Screening crystals of space group P3m1 by elastic constant C13

The search is for a crystal among 11 crystals of space group P3m1 whose elastic constant C13 is 35.5 GPa, within 2.0 GPa. Candidates are calculated one at a time with PET-OMat-S in UPET 0.3.1. Earlier calculations give the volume per atom of each candidate, as listed below.

```
candidate   volume per atom (Å³)
SrMg2AsP                  24.484
Ga3InAs2N2                18.338
AlGa2InSb4                31.729
TiAl3Cu                   16.649
ZnCd2SeS2                 25.307
TiTaNb2C2                 13.943
Sn2PbTe2Se                32.158
SrGeP2                    29.013
Ga3P2N                    17.746
K3NaAg8                   24.181
Pb3TeSeS                  30.697
```

For crystals of space group P3m1, previous results indicate that the elastic constant C13 is mostly lower where the volume per atom is larger. The search uses this to select candidates.

1. The first candidate is Ga3InAs2N2, whose elastic constant C13 comes out as 63.1 GPa.
2. The value exceeds the target, so the search moves to a larger volume per atom, taking ZnCd2SeS2 (25.307 Å³). Its result is 34.8 GPa.

The result agrees with 35.5 GPa within the tolerance, which identifies this crystal as the one sought.